We look for the biaxial strain in the (001) plane that brings the minimum direct gap of GaAs (zinc blende) to 1.400 eV, to within 0.007 eV, calculating with HSE06 in VASP 6.6.1. All structures used here had first been relaxed with PBEsol. The settings available for the runs were -3, -2, -1 and 0 %, and no others.

The search begins at -2 %, with a result of 1.507 eV. Since the value is too high and one run leaves the direction open, we add a run at -3 %, giving 1.545 eV. The straight line through the last two points meets the target at roughly +0.8 %. At 0 %, the closest available setting, the result is 1.403 eV. The result is within the tolerance, so the search is complete after three runs in total.